The question is which of 14 crystals of space group P4mm has a band gap of 3.8 eV, within 0.1 eV. The band gap was calculated for one candidate at a time, with mBJ in VASP. The geometries used here come from an earlier relaxation with PBEsol.

For guidance, the table gives the known mean atomic mass of every candidate.

```
candidate   mean atomic mass (u)
TiPbSO2                    63.83
TiPbTeO2                   82.93
TiPbSeO2                   73.21
Sr2HfTiO6                  49.76
NaLiBi2Se4                 95.47
Mg2ZnCdSe4                 67.79
Mg2ZnCdS4                  44.33
Mg2ZnCdO4                  36.30
NaTi2BiO6                  42.37
NaPb2BiO6                  74.24
Sr2ZrSnO6                  48.12
Na2Zn2SeC                  44.62
Ba2HfTiO6                  59.70
TiGeO3                     33.70
```

For crystals of space group P4mm, previous results indicate that the mean atomic mass and the band gap tend to move in opposite directions: where the mean atomic mass is higher, the band gap is mostly smaller. This informs the order of candidates. Starting with Sr2ZrSnO6, the result is 4.2 eV. The value is too high. Moving to a higher mean atomic mass, the next candidate was Ba2HfTiO6, with 59.70 u, and it gave 3.5 eV. A linear estimate from the last two results points to a mean atomic mass near 54.74 u. The closest remaining candidate is Sr2HfTiO6, at 49.76 u, which gives 3.8 eV. The search ends with Sr2HfTiO6, whose result of 3.8 eV meets the target.